In this exercise we look for the biaxial strain in the (11-20) plane at which K3Li3AsP (R3m) has a minimum direct gap of 1.749 eV, within 0.007 eV. The calculations are done with r2SCAN+rVV10 in VASP. We start from structures that had already been relaxed with PBEsol. Runs are available only at -1.5, -0.75, 0, +0.75 and +1.5 %, and no intermediate settings may be used.

Our first run is made at 0 %, and it gives 1.726 eV. Because the value is too low and one point fixes no direction, we take a second point at -0.75 %, where we find 1.749 eV. This is within the tolerance of the target, so the search ends here.